**Finding a crystal with a target longitudinal speed of sound among crystals of four elements**

To find which of 8 crystals of four elements has a longitudinal speed of sound of 7.9 km/s, within 0.1 km/s, we run PET-OMat-S+D3(BJ) calculations in UPET on one candidate at a time.

Here are the candidates with their known mean atomic mass:

```
candidate,structure,mean atomic mass (u)
BeCd2Te2Se,P3m1,94.67
Cu2HgSiTe4,Aem2,108.27
ZrHfSi2S2,Imma,65.00
ZnAgPS4,I-4,47.49
Y2Ni2SiTe,R3m,75.15
Zn4Te2SeS,P-42m,78.47
Mg3Si2SnN6,P31m,27.65
ScAlInN3,Cm,38.13
```

Among crystals of four elements, a higher mean atomic mass mostly goes with a lower longitudinal speed of sound, according to earlier results. This helps us choose.

We start with ZnAgPS4. Its longitudinal speed of sound comes out as 4.0 km/s. That is too low, so the next crystal should have a lower mean atomic mass: Mg3Si2SnN6, with 27.65 u. It gives 7.9 km/s. That matches 7.9 km/s closely enough, and we have found our crystal.